For 8 crystals that contain iron, the task is to find one whose density of states near the Fermi level equals 0.99 states/eV per atom within 0.03 states/eV per atom, by calculating the density of states near the Fermi level of single candidates in VASP 6.6.1 with PBE.

Values of mean nearest-neighbour distance from earlier calculations are given for all candidates in the following table.

```
candidate          structure  mean nearest-neighbour distance (Å)
FeCo                    Amm2                                2.436
Fe2CoPt                 Pmmm                                2.543
BaCaNbFeO6             F-43m                                2.167
FeNiPt2                 Pmmm                                2.664
MnFe4Co3                Cmm2                                2.448
Mn3GaFe3Ge              P4mm                                2.564
Sr2NbFeO6             P4/mmm                                2.117
InFeO3      cubic perovskite                                2.056
```

Among crystals that contain iron, a larger mean nearest-neighbour distance has mostly been found together with a higher density of states near the Fermi level in earlier results, and the search is guided accordingly.

1. InFeO3 was calculated first and yielded 0.47 states/eV per atom.
2. As the last result is too low, FeCo, with a larger mean nearest-neighbour distance (2.436 Å), was calculated next and gave 0.88 states/eV per atom.
3. A linear estimate from the last two points places the target near a mean nearest-neighbour distance of 2.538 Å. The closest remaining candidate is Fe2CoPt, at 2.543 Å, which yielded 1.07 states/eV per atom.
4. A straight line through the last two results put the target at a mean nearest-neighbour distance of about 2.498 Å. Of the remaining candidates, MnFe4Co3 came nearest (2.448 Å) and gave 1.01 states/eV per atom.

The value falls within the tolerance, so the search was stopped at this crystal.